Which of 14 crystals of four elements has an effective hole mass of 1.70 mₑ, within 0.10 mₑ? The effective hole mass is calculated for one candidate at a time, with PBE in SIESTA. For each candidate, earlier calculations provide the band gap. These values are given in the table.

| candidate | band gap (eV) |
|---|---|
| MgCdHg2Te4 (Pc) | 0.3 |
| CaAgOF (P4/nmm) | 0.3 |
| Y2TaNbO8 (P-1) | 2.3 |
| Ba2TaAlO6 (Fm-3m) | 3.5 |
| Li2TaNbO6 (P4/m) | 1.9 |
| Sc3GaInN5 (Cm) | 1.5 |
| Sc2AlInO6 (Cm) | 3.0 |
| AlGa2In3N6 (Cm) | 0.6 |
| Zn4SiSnO8 (P2/m) | 1.6 |
| Mg2Zn5CdO8 (R3m) | 0.4 |
| NbAlPb2O6 (P4/mmm) | 0.9 |
| YAlGa2O6 (R3) | 3.3 |
| LiSiBO4 (I-4) | 6.4 |
| Hf2SiGeO8 (Cmm2) | 2.4 |

We choose candidates using a trend in earlier results for crystals of four elements. In these, the effective hole mass is mostly larger when the band gap is larger.

First, Zn4SiSnO8 is calculated. The result is 1.39 mₑ. The result is below the target. The next choice is Li2TaNbO6, with a larger band gap of 1.9 eV. It gives 1.75 mₑ. The result is close enough to the target of 1.70 mₑ. This crystal is the answer, found after two runs.